We look for the pressure at which TaNbS5 (Imma) has a mean nearest-neighbour distance of 2.3424 Å (to within 0.0006 Å), using PBE in VASP. Runs can be performed at 0, 0.5, 1, 1.5 and 2 GPa, but not at any intermediate setting.

Our first run is at 0 GPa and gives 2.3456 Å. Given that pressure usually brings the atoms closer together, we step from a result that is too high to 1 GPa. There we find 2.3394 Å. A straight line through the last two runs reaches the target at about 0.52 GPa. The nearest available setting, 0.5 GPa, gives 2.3425 Å. This is within the tolerance, so the search ends here after three runs.

The table below lists all runs described above, in the order in which they were made.

```
pressure (GPa)	mean nearest-neighbour distance (Å)
0	2.3456
1	2.3394
0.5	2.3425
```